# Target band gap for ScAlIn2N4 (Cm): search over strain along [100] under uniaxial stress

This search targets a band gap of 1.598 eV, within 0.008 eV, for ScAlIn2N4 (Cm), varying the strain along [100] under uniaxial stress. All runs use r2SCAN in VASP. Runs can be performed at -2, -1, 0, +1 and +2 %, and at no other setting.

The first run, at 0 %, gives 1.681 eV. The value is too high. One run does not indicate the direction, so a second run follows at -2 %, giving 1.755 eV. The linear estimate from the last two runs is about +2.2 %. The run is made at +2 %, the nearest available setting, and gives 1.602 eV. This meets the target within the tolerance. In total, three runs were needed.